## Identification of a crystal with a prescribed volume per atom among crystals of space group P4mm that contain oxygen

Among 14 crystals of space group P4mm that contain oxygen, a crystal with a volume per atom of 12.498 Å³ within 0.300 Å³ is sought. The candidates are calculated one after another with r2SCAN in VASP. The mean atomic mass is already known for each candidate and is listed in the following table.

| candidate | mean atomic mass (u) |
|---|---|
| Ti2SiPbO6 | 42.70 |
| LaYCu2Te2O2 | 80.26 |
| NaZr2BiO6 | 51.04 |
| LaLuCu2Te2O2 | 91.02 |
| NaPb2BiO6 | 74.24 |
| MgZnO2 | 30.42 |
| LaAg2BiSe2O2 | 94.20 |
| AgBiO2 | 87.21 |
| MgSnO3 | 38.20 |
| Sr2ZrTiO6 | 41.03 |
| NaSn2BiO6 | 56.54 |
| SrCaZr2O6 | 40.61 |
| Mg2ZnHgO4 | 47.32 |
| LiNbO3 | 29.57 |

The choice of candidates was guided by earlier results for crystals of space group P4mm that contain oxygen, according to which those with a higher mean atomic mass mostly show a larger volume per atom.

The first crystal examined is SrCaZr2O6, and its volume per atom is 14.293 Å³.

To lower the result, a crystal with a lower mean atomic mass is selected: LiNbO3 (29.57 u). Its calculation yields 12.530 Å³.

This crystal meets the target within the tolerance and is thus the one being looked for.